The question here is which of 12 crystals of space group I4/mmm has a density of states near the Fermi level of 0.12 states/eV per atom, within 0.01 states/eV per atom, with the density of states near the Fermi level calculated for one candidate at a time at the rSCAN level in VASP. The structures had been optimised beforehand with PBEsol, a different method from that of the present calculations. Listed below is the known mean atomic mass of each candidate crystal.

```
candidate  mean atomic mass (u)
LaRu2Ge2                  97.26
SrPd2Ge2                  89.14
Ta2NbC3                   81.81
Cu2PdH2                   47.11
Y2CuO4                    43.62
Ni2RuSi6                  43.00
ScAg2                     86.90
HfTa2C3                   96.07
TiTa2C3                   74.30
Zr3Hf2N5                  70.07
ZrTa2C3                   81.53
ZrTi2C3                   37.17
```

For crystals of space group I4/mmm, earlier results show that the mean atomic mass and the density of states near the Fermi level mostly rise together, with a higher mean atomic mass usually coinciding with a higher density of states near the Fermi level, and the search made use of this.

The first candidate is TiTa2C3, whose density of states near the Fermi level comes out as 0.30 states/eV per atom. Because the last value is too high, Ni2RuSi6 is chosen next for its lower mean atomic mass of 43.00 u, yielding 0.28 states/eV per atom. As the result exceeds the target, the search turns to a crystal with a lower mean atomic mass, namely ZrTi2C3 (37.17 u), and obtains 0.12 states/eV per atom. As this result meets the target within the tolerance, this crystal is the one being looked for, and the search was complete after three runs.